Setting the mean nearest-neighbour distance of Al2SbP (R3m) by means of the pressure

Calculations with CP2K at the PBE+D3 level were used to find the pressure for which the mean nearest-neighbour distance of Al2SbP (R3m) lies within 0.001 Å of 2.448 Å. Only a fixed set of settings could be run, namely 0, 0.5, 1 and 2 GPa.

The starting point was 0 GPa, where the value came out as 2.454 Å. The last result was too high, and because pressure usually brings the atoms closer together, the following run used 0.5 GPa. It returned 2.448 Å. Since this value lies within the tolerance, no further runs were needed, and the search took two runs in total.